# Search over share of Co replaced by Ir for a target mean nearest-neighbour distance in Co2W (cubic Laves)

At which share of Co replaced by Ir does the mean nearest-neighbour distance of Co2W (cubic Laves) come to 2.71 Å, within 0.01 Å? We answer this with PET-OMat-S runs in UPET. The only settings we can calculate are 0, 25, 50, 75 and 100 %.

We start at 25 % and get 2.51 Å. Too low so far, and the direction is unclear from a single run. We add a run at 0 %: 2.47 Å. After a step the wrong way, we try the other side at 50 %, which gives 2.54 Å. Right direction, too short a step. The next run at 75 % gives 2.56 Å. We continue in the same direction, to 100 %, since the last step falls short. Result: 2.70 Å. The result falls within the tolerance, and the search ends.